**Setting the Fermi velocity of AlRu (CsCl type) by adjusting the biaxial strain in the (110) plane**

The aim is to find the biaxial strain in the (110) plane giving AlRu (CsCl type) a Fermi velocity of 6.879 ×10⁵ m/s, accurate to 0.020 ×10⁵ m/s. Each run is an HSE06 calculation in the unnamed plane-wave code. The set of possible runs is fixed: -1.5, -0.75, 0, +0.75 and +1.5 %.

We start at +1.5 %, which gives 6.624 ×10⁵ m/s. The first setting tried sits at the edge of the range, and the result was too low. Only settings on one side are left to try. 0 % comes next and yields 6.788 ×10⁵ m/s. Drawing a straight line through the last two results puts the target at roughly -0.83 %. We therefore run at -0.75 %, the closest setting available, and get 6.846 ×10⁵ m/s. From a straight line through the last two runs, the target should lie near -1.18 %. A run at -1.5 %, the nearest setting on offer, gives 6.923 ×10⁵ m/s. Between the neighbouring settings -1.5 % and -0.75 % the result crosses 6.879 ×10⁵ m/s, but neither run is within the tolerance, so no available setting will do. The closest result is 6.846 ×10⁵ m/s, from -0.75 %. A linear estimate places the target at about -1.07 %.